Dependence of the mean nearest-neighbour distance of RuO2 (rutile) on share of Ru replaced by Ir

For RuO2 (rutile), the share of Ru replaced by Ir that gives a mean nearest-neighbour distance of 1.929 Å within 0.001 Å is determined with r2SCAN+rVV10, using the unnamed plane-wave code. Runs are possible only at the following settings: 0, 25, 50, 75 and 100 %.

The first run, at 25 %, gives 1.935 Å. A second run at 0 % is needed, because the first value is too high and one run gives no direction. It yields 1.929 Å. The tolerance is met, and the search is concluded after two runs.